Which share of Br replaced by I brings the density of Cs2AgBiBr6 (Fm-3m) to 5.224 g/cm³, within 0.010 g/cm³? PBEsol calculations in VASP 6.6.1 give the answer. Calculations can be done at 0, 16.7, 66.7, 83.3 and 100 % and at no other settings.

Starting at 66.7 % gives 5.194 g/cm³.

The result is too low. To find the direction, a second run is made at 16.7 %, which gives 5.081 g/cm³.

A straight line through the two latest runs hits the target at about 80 %. At 83.3 %, the nearest available setting, the result is 5.221 g/cm³.

This meets the target of 5.224 g/cm³ within tolerance, and no further runs are needed.